The aim is to find the biaxial strain in the (001) plane that gives Hf3Ni2Si3 (Cmcm) a mean nearest-neighbour distance of 2.428 Å, to within 0.001 Å. Runs with LDA in the unnamed plane-wave code settle the question. Runs are available only at the following settings: 0, +0.5, +1 and +1.5 %.

A first run at +0.5 % yields 2.417 Å. So far the result is too low. It is known that stretching a crystal usually moves its atoms apart, which points the search toward +1 %. That run gives 2.423 Å. A straight line through the last two runs reaches the target at about +1.42 %. The nearest available setting is +1.5 %, which gives 2.428 Å. This result is close enough to the target of 2.428 Å, and the search stops after three runs.